This entry documents a search among 13 crystals of space group Imm2 that contain selenium for a maximum zone-centre phonon frequency without LO shift of 196.64 cm⁻¹ (tolerance 8.00 cm⁻¹), evaluating candidates individually with MACE-MPA-0 in MACE.

Earlier calculations give the following values of mean nearest-neighbour distance for the candidates.

\begin{tabular}{lr}
\hline
candidate & mean nearest-neighbour distance (Å) \\
\hline
Hf2SeS3 & 2.571 \\
Mn2CdSe2S & 2.511 \\
Mg3TeSeS & 2.590 \\
Mg5TeSeS3 & 2.536 \\
SbAsTe2Se & 2.931 \\
SiGeSn2Se8 & 2.545 \\
Sn5Se2S3 & 2.705 \\
Mg2HgSe2S & 2.565 \\
Mg2Zn2CdSe5 & 2.558 \\
CdHg2Se2S & 2.635 \\
MgPb2TeSe2 & 2.924 \\
Na2Bi2SeO3 & 2.369 \\
Na2La2SeO3 & 2.441 \\
\hline
\end{tabular}

Among crystals of space group Imm2 that contain selenium, a larger mean nearest-neighbour distance has mostly gone with a lower maximum zone-centre phonon frequency without LO shift in earlier results, and the search uses this as a guide. Calculated first, SiGeSn2Se8 has a maximum zone-centre phonon frequency without LO shift of 258.86 cm⁻¹. As the result exceeds the target, the next candidate should have a larger mean nearest-neighbour distance. Sn5Se2S3, with 2.705 Å, yields 225.96 cm⁻¹. To bring the result down, a crystal with a larger mean nearest-neighbour distance is chosen, namely MgPb2TeSe2 at 2.924 Å, and it yields 201.09 cm⁻¹. As the result falls within the tolerance, this crystal is the one the search was for.